Using VASP with rSCAN, we calculate the density of 10 crystals that contain scandium one at a time, until one reaches 6.003 g/cm³ within 0.090 g/cm³.

Each candidate's mean atomic mass is known beforehand and given below.

```
candidate  structure  mean atomic mass (u)
ScInO3           R3c                 41.55
ScBN2         P4/mmm                 20.95
ScHO2           Pnma                 19.49
Sr2ScNbO6       Pmm2                 40.91
ScAlIn2N4         Pm                 44.70
ScInO3          C2/m                 41.55
Sc2AlGaO6         R3                 28.26
Sc2SnPbO6        R-3                 51.18
ScAlInN3        Imm2                 38.13
MgScAu2      Heusler                115.80
```

For crystals that contain scandium, earlier results mostly pair a higher mean atomic mass with a higher density. Candidates are picked with this in mind.

First up is ScInO3 (C2/m): 5.455 g/cm³. With the result too low, we turn to Sc2SnPbO6, which has a higher mean atomic mass (51.18 u). Result: 6.016 g/cm³. With this result, the crystal that was looked for is found after two runs.